Selecting from carbon-doped crystals by maximum gap near the Fermi level

The task is to find, among 13 carbon-doped crystals, a crystal with a maximum gap near the Fermi level of 4.7 eV, within 0.1 eV. The maximum gap near the Fermi level is computed for one candidate after another, using PBE in GPAW.

For each candidate, the distance to the site's neighbours is known from earlier work. We list them here.

| candidate | crystal structure | defect | mean distance to neighbours (Å) |
|---|---|---|---|
| Pb2TeS | R-3m | C-doped, −1.5% biaxial strain in the (0001) plane, cell of 28 atoms | 2.6910 |
| Al4SbAsP2 | P-42m | C-doped, cell of 32 atoms | 2.0219 |
| Al4AsP3 | P-4m2 | C-doped, +1.5% biaxial strain in the (001) plane, cell of 32 atoms | 2.0364 |
| Li2Zn2AsP | R3m | C-doped, +1.2% biaxial strain in the (0001) plane, cell of 24 atoms | 2.3121 |
| Si5Ge | P-3m1 | C-doped, cell of 36 atoms | 2.0113 |
| SiGe | P3m1 | C-doped, cell of 54 atoms | 2.0787 |
| BAs | zinc blende | C-doped, cell of 54 atoms | 2.0886 |
| BN | wurtzite | C-doped, cell of 36 atoms | 1.5848 |
| Ge5SnN8 | R-3m | C-doped, cell of 28 atoms | 2.0653 |
| Al5AsP4 | R3m | C-doped, cell of 30 atoms | 2.0169 |
| BaSi6N8 | Imm2 | C-doped, cell of 30 atoms | 1.7775 |
| Li4Zn4As3P | P-43m | C-doped, cell of 48 atoms | 2.2709 |
| Si3Ge3N8 | Imm2 | C-doped, cell of 28 atoms | 1.9579 |

Earlier results give us a guide for carbon-doped crystals. In them, the distance to the site's neighbours and the maximum gap near the Fermi level mostly move in opposite directions. So a larger distance to the site's neighbours points to a smaller maximum gap near the Fermi level. First we take C-doped Al5AsP4. Its maximum gap near the Fermi level is 1.2 eV. That value is too low. A smaller distance to the site's neighbours should help, so we try C-doped BN (1.5848 Å). The result is 4.7 eV. This is within the tolerance. So this crystal is the one we were looking for.